## Adjustment of biaxial strain in the (111) plane to a target volume per atom in Sn (diamond)

The question is at which biaxial strain in the (111) plane the volume per atom of Sn (diamond) reaches 35.497 Å³, within 0.070 Å³. It is answered by calculations with PBEsol in Quantum ESPRESSO. At settings other than -1, 0, +1 and +2 %, no runs could be done.

The search begins at 0 %, where the result is 34.990 Å³.
It is known that stretching a crystal usually gives it more volume. With the current value too low, the search therefore moves to +1 %, where the result is 35.458 Å³.
The result therefore agrees with the target of 35.497 Å³ within the tolerance, and no further run is needed.